For HgCdSe2 (P3m1), which biaxial strain in the (11-20) plane gives a density of 6.81 g/cm³? A result within 0.01 g/cm³ counts. We find out with PBE+D3 in CP2K. Keep the available settings in mind. They are -4.5, -3, -1.5 and 0 %, and nothing in between.

We start at 0 %. The result is 6.67 g/cm³. The last value was too low. Since stretching a crystal usually lowers its density, the right move is toward −1.5 %. The result there is 6.74 g/cm³. The linear estimate from the last two runs is about −3.0 %. The nearest setting is −3 %. There we get 6.81 g/cm³. That is within the tolerance, so the search stops here.